We seek the biaxial strain in the (001) plane at which Zn3CdO4 (Pm) has a density of 5.91 g/cm³, within 0.02 g/cm³. The calculations use PBE in VASP. The search is limited to the settings -3, -1.5, 0, +1.5 and +3 %.

First run: at 0 %, the value is 5.74 g/cm³.

The value so far is too low. We know that stretching a crystal usually lowers its density. The next setting is therefore -1.5 %. It gives 5.82 g/cm³.

A linear estimate puts the target at about -3.2 %. The closest setting we can use is -3 %. This yields 5.90 g/cm³.

The target of 5.91 g/cm³ is met within the tolerance. The search stops here.

Below is the complete list of runs, in the order in which they were done.

| strain (%) | density (g/cm³) |
|---|---|
| 0 | 5.74 |
| -1.5 | 5.82 |
| -3 | 5.90 |